**The maximum gap near the Fermi level of lead-doped crystals and a search for a chosen value**

We are looking for a crystal among 10 lead-doped crystals whose maximum gap near the Fermi level is 0.80 eV to within 0.05 eV. The maximum gap near the Fermi level is calculated for one candidate after another, using r2SCAN+rVV10 in the unnamed code. The following table gives, for each candidate, the distance to the site's neighbours found in earlier calculations.

| candidate | crystal structure | defect | mean distance to neighbours (Å) |
|---|---|---|---|
| SrSc2O4 | Cmcm | Pb-doped, cell of 42 atoms | 2.324 |
| LiH | rock salt | Pb-doped, cell of 54 atoms | 2.313 |
| Y2O3 | Ia-3 | Pb-doped, cell of 40 atoms | 2.364 |
| AlGa5N6 | P3m1 | Pb-doped, cell of 48 atoms | 2.201 |
| Zn2AlCuS4 | I-42m | Pb-doped, cell of 40 atoms | 2.652 |
| ZnGeAs2 | I-42d | Pb-doped, cell of 40 atoms | 2.664 |
| AlIn3P4 | P-42m | Pb-doped, −2.4% biaxial strain in the (001) plane, cell of 32 atoms | 2.684 |
| HgO | P3_221 | Pb-doped, cell of 24 atoms | 2.444 |
| ZnSnP2 | I-42d | Pb-doped, cell of 40 atoms | 2.595 |
| Zn2AlCuTe4 | I-42m | Pb-doped, cell of 40 atoms | 2.966 |

Our choice was guided by earlier results for lead-doped crystals, which show that those with a larger distance to the site's neighbours mostly have a smaller maximum gap near the Fermi level. We begin the search with Pb-doped Y2O3 and obtain a maximum gap near the Fermi level of 2.85 eV. This is too high, so we next take a crystal with a larger distance to the site's neighbours: Pb-doped AlIn3P4, whose distance to the site's neighbours is 2.684 Å. It gives 0.83 eV. This is the crystal we were looking for, so the search ends here after two runs.